### Biaxial strain in the (100) plane and the density of Ge3Sn (P-4m2)

At which biaxial strain in the (100) plane does the density of Ge3Sn (P-4m2) reach 5.310 g/cm³, within 0.010 g/cm³? PET-OMAD-S calculations in UPET 0.3.1 answer this. Calculations are available only at -1, 0, +1 and +2 %.

First run: 0 %, giving 5.451 g/cm³.
The last result is too high. As stretching a crystal usually lowers its density, the next candidate is +1 %, whose run gives 5.381 g/cm³.
A linear estimate through the last two points gives about +2.0 %, so the next run is at +2 %. It yields 5.308 g/cm³.
The result lies within the tolerance, and the search stops here.